### Finding the share of In replaced by Ga that gives In2SbP (R3m) the density we want

The question was at which share of In replaced by Ga the density of In2SbP (R3m) reaches 5.106 g/cm³, within 0.020 g/cm³. I answered it with PBEsol calculations in VASP 6.6.1. Only 0, 37.5, 50, 75 and 100 % are available as settings for these runs.

First I tried 50 % and got 5.200 g/cm³.
Too high, but with only one run I couldn't tell which way to move. A second run at 0 % gave 5.319 g/cm³.
Drawing a straight line through the last two results puts the target near 89 %, so I went to the closest setting, 100 %, and got 5.015 g/cm³.
Going by a straight line through the last two points, about 70 % should hit the target. The nearest setting, 75 %, gave 5.105 g/cm³.
Since that falls inside the tolerance, no further runs were needed. In total it took four runs.